## Finding a suitable bulk modulus among crystals that contain lead

In this example we search 10 crystals that contain lead for one with a bulk modulus of 52 GPa, within 3 GPa. Each candidate's bulk modulus is calculated in turn with vdW-DF-cx in SIESTA. The table below lists the volume per atom of each candidate, taken from earlier calculations.

```json
[
  {"candidate": "TiPbSeO2 (P4/mmm)", "volume per atom (Å³)": 16.4},
  {"candidate": "Mg2Pb (antifluorite)", "volume per atom (Å³)": 27.3},
  {"candidate": "GePbSeS (R3m)", "volume per atom (Å³)": 24.5},
  {"candidate": "Sr3PbO (Pm-3m)", "volume per atom (Å³)": 27.0},
  {"candidate": "PbSe (Cmcm)", "volume per atom (Å³)": 28.6},
  {"candidate": "PbSe (CsCl type)", "volume per atom (Å³)": 26.4},
  {"candidate": "Pb2SeS (R-3m)", "volume per atom (Å³)": 27.9},
  {"candidate": "Sn2PbSe2S (P3m1)", "volume per atom (Å³)": 27.1},
  {"candidate": "KPbCl3 (cubic perovskite)", "volume per atom (Å³)": 34.7},
  {"candidate": "BaNb2PbO6 (Fm-3m)", "volume per atom (Å³)": 13.5}
]
```

In earlier results for crystals that contain lead, the volume per atom and the bulk modulus mostly move in opposite directions, with a larger volume per atom going with a lower bulk modulus. This tells us which candidate to pick.

We begin with Sn2PbSe2S, which gives a bulk modulus of 56 GPa.

The result is above the target, so the next candidate should have a larger volume per atom. We choose Pb2SeS, with 27.9 Å³, and get 54 GPa.

This lies within the tolerance, so we have found our crystal after two runs.